Finding the biaxial strain in the (100) plane at which TiTaRu2 (P4/mmm) reaches a target volume per atom

Using SIESTA with LDA, we search for the biaxial strain in the (100) plane that gives TiTaRu2 (P4/mmm) a volume per atom of 14.264 Å³, accepting any result within 0.040 Å³ of this value. Runs are available at -3, -1.5, 0, +1.5 and +3 % and at no other setting.

A first calculation at 0 % gives a value of 14.497 Å³.
As the current result is too high and stretching a crystal usually gives it more volume, the search continues on the side this indicates, with −3 %. That run gives 14.260 Å³.
The target of 14.264 Å³ is thus met within the tolerance, which concludes the search.